**Ge (diamond): finding the thickness of a hydrogen-capped film with (110) faces for a given ionisation energy**

We seek the thickness of a hydrogen-capped film with (110) faces at which Ge (diamond) has an ionisation energy of 4.355 eV (tolerance 0.010 eV). The ionisation energy is calculated with PBE, using CP2K 2026.2. Only 6.1, 10.2, 14.3 and 18.3 Å may be used as settings for the runs.

At 10.2 Å the result is 4.430 eV. Too high, but the direction cannot be judged from one point. A second run at 6.1 Å gives 4.657 eV. That was the wrong way. Going to the other side, at 14.3 Å, gives 4.358 eV. That lies within the tolerance, and the search is complete after three runs.

Below is a summary of every run, listed in the order in which it was done.

```
thickness (Å)  ionisation energy (eV)
10.2                            4.430
6.1                             4.657
14.3                            4.358
```